Which of 10 crystals of space group R-3m reaches a density of 4.646 g/cm³, within 0.080 g/cm³? To answer this, I computed the density of one candidate at a time with r2SCAN+D3(BJ)-ATM in the unnamed code.

I list below the mean atomic mass of each candidate, which is known in advance.

| candidate | mean atomic mass (u) |
|---|---|
| YAuO2 | 79.5 |
| LiGaO2 | 27.2 |
| CuScO2 | 35.1 |
| Ba3Ta2O8 | 69.4 |
| YCuO2 | 46.1 |
| Ba2CuO2F | 64.9 |
| Ge3Sn3As8 | 83.8 |
| YAgO2 | 57.2 |
| Ge3Sn3N8 | 49.0 |
| LiAg3O2 | 60.4 |

Within crystals of space group R-3m, earlier calculations show that the density mostly rises together with the mean atomic mass, such that a higher mean atomic mass means a higher density. The search followed this trend.

The first candidate was YCuO2, for which I obtained a density of 5.036 g/cm³. That is too high. Moving to a lower mean atomic mass, I calculated CuScO2, whose mean atomic mass is 35.1 u, and found 4.625 g/cm³. This crystal is therefore the one I was looking for.